Target for this search: a maximum atomic spin moment of 2.29 μB, within 0.06 μB, among 12 crystals that contain iron. Candidates are calculated in turn with LDA in CP2K. Relaxation of the structures had been done with PBE before this step.

Earlier calculations already provide density of states near the Fermi level for all candidates, summarised in this table.

| candidate | DOS within 0.2 eV of the Fermi level (states/eV per atom) |
|---|---|
| MnFeNi2 (I-4m2) | 0.7 |
| Fe5Ni (Cmmm) | 0.8 |
| FeSb2 (Pnnm) | 0.9 |
| Fe2Ni (I4/mmm) | 0.8 |
| Y2MnFeO6 (Fm-3m) | 0.2 |
| Fe2Ni (P-3m1) | 1.3 |
| Mn2FeGe (Ama2) | 0.9 |
| FeO (P4_2/mmc) | 1.0 |
| Mn5FeSn2 (Amm2) | 1.1 |
| MnFe2Co (C2/m) | 1.0 |
| Fe3Ge (Cu3Au type) | 0.8 |
| AlFe2Co3 (P4/mmm) | 0.4 |

Guiding the choice is a rule from earlier results for crystals that contain iron: as density of states near the Fermi level rises, maximum atomic spin moment mostly falls.

The search begins with Fe2Ni (I4/mmm), which gives 2.66 μB.

Since the result is above the target, FeO is chosen next for its higher density of states near the Fermi level of 1.0 states/eV per atom. Its result is 2.32 μB.

The search is complete after two runs, since this crystal meets the target.